At which pressure does the density of TaSO (Pmn2_1) come to 8.52 g/cm³, within 0.02 g/cm³? Calculations with PBEsol in GPAW give the answer. Keep in mind that runs exist for 0, 1.5, 3 and 6 GPa only.

A first calculation at 1.5 GPa yields 8.41 g/cm³. We know that pressure raises the density. With the value too low, the next run uses 6 GPa and gives 8.72 g/cm³. A straight line through the last two runs reaches the target at about 3.1 GPa. The nearest setting available is 3 GPa, which gives 8.52 g/cm³. The result lies within the tolerance, and no further runs are needed.

Here are all the runs from this section, in the order they were made.

```
pressure (GPa)  density (g/cm³)
1.5                        8.41
6                          8.72
3                          8.52
```